# A crystal with the target Fermi velocity among crystals that contain phosphorus

The question is which of 14 crystals that contain phosphorus reaches a Fermi velocity of 5.895 ×10⁵ m/s within 0.200 ×10⁵ m/s. Each candidate gets its own r2SCAN calculation in GPAW. Below is the volume per atom of each candidate, taken from earlier calculations.

| candidate | structure | volume per atom (Å³) |
|---|---|---|
| WP | rock salt | 15.13 |
| InIrP | half-Heusler | 18.55 |
| B2PN | P-3m1 | 7.76 |
| MgGeP2 | R-3m | 17.75 |
| NbP | rock salt | 16.26 |
| AlP | rock salt | 16.13 |
| Rh2P | antifluorite | 14.12 |
| WP | I4_1md | 14.52 |
| RhPbAsP | P3m1 | 24.19 |
| WP | WC type | 14.50 |
| WP | NiAs type | 14.48 |
| Ir2P | antifluorite | 14.27 |
| TaP | rock salt | 16.09 |
| NbP2 | I4/mmm | 14.39 |

For crystals that contain phosphorus, earlier results suggest that the Fermi velocity is mostly lower when the volume per atom is larger. I pick the next candidate with this in mind. My first calculation is for NbP. The result is 7.254 ×10⁵ m/s. Too high, so I move to a larger volume per atom and pick InIrP (18.55 Å³). The result is 5.922 ×10⁵ m/s. So this is the one, found after two runs.